We want to know the biaxial strain in the (0001) plane for which the strain normal to the plane of Ti3GeC2 (P6_3/mmc) comes to -0.920 % within 0.090 %. Calculations with MACE-MPA-0, carried out in MACE, will tell us. Only -1.5, -0.75, +0.75 and +1.5 % are available as settings for the runs, and any answer must be chosen from among them.

A first run at -0.75 % gives a value of 0.451 %.

Our current result is too high, and we know that a crystal that is stretched in a plane usually gets thinner across it. This tells us which side of the range to search, and the next run, with +1.5 %, gives -0.884 %.

This result is within the tolerance, which completes the search.